Problem: find the share of N replaced by C for which the lattice parameter b of Ta3Nb4VN8 (Cm) equals 3.019 Å within a tolerance of 0.002 Å. Calculations use MACE-MPA-0 in MACE. Consider only 0, 25, 62.5, 75 and 100 %, since runs at any other setting are not possible here.

Start with 75 %. The result is 3.024 Å.

The result exceeds the target. With only one run the direction is unknown, so we calculate at 62.5 % as well and obtain 3.020 Å. Since this agrees with the target 3.019 Å within the tolerance, the search stops here.